Using VASP 6.6.1 with PBEsol, runs for Ti2NiPtSi2 (Pmn2_1) at different values of biaxial strain in the (010) plane are made until the volume per atom comes within 0.02 Å³ of 13.50 Å³. We can run at -1.5, -0.75, 0, +0.75 and +1.5 %, with nothing in between.

The search starts at 0 %, which gives 13.72 Å³. Because stretching a crystal usually gives it more volume, a value that is too high means stepping toward −1.5 %. Result: 13.49 Å³.

Done after two runs: −1.5 % gives 13.49 Å³, close enough to 13.50 Å³. An exact 13.50 Å³ would lie at roughly −1.435 %, by interpolation between the runs.